# Target median optical transition energy: a search among crystals that contain sulfur

This memo tracks a search through 13 crystals that contain sulfur for a median optical transition energy of 6.291 eV, within 0.100 eV. Each candidate is run separately with r2SCAN in VASP. From earlier calculations, the candidates have the following values of band gap:

| candidate | band gap (eV) |
|---|---|
| ScAg2SbS4 (P2/m) | 0.5 |
| AlAg2BS4 (I-4) | 2.6 |
| Ga3InS6 (P1) | 2.3 |
| CuSiSbS (R3m) | 0.4 |
| CuSiPS (R3m) | 0.4 |
| CuBS2 (I-42d) | 2.0 |
| AlCuS2 (R3m) | 0.2 |
| AlCuS2 (P1) | 1.3 |
| CuCSN (P6_3mc) | 2.2 |
| AlGaTeS2 (Pmm2) | 2.6 |
| In4Cu4Se5S3 (Imm2) | 0.2 |
| Mg3ZnSe2S2 (Cmm2) | 3.0 |
| MgGe2SeS2 (I4/mmm) | 0.7 |

The choice is guided by earlier results for crystals that contain sulfur, where a larger band gap usually came with a higher median optical transition energy.

The first candidate is In4Cu4Se5S3, and its median optical transition energy comes out at 3.783 eV. Too low. Next is CuBS2, whose band gap is larger at 2.0 eV, and it gives 5.934 eV. A straight line through the last two results puts the target at a band gap of about 2.3 eV. Of the crystals left, Ga3InS6 comes nearest, at 2.3 eV, and it gives 6.331 eV. That matches the target of 6.291 eV, and the search ends with this crystal.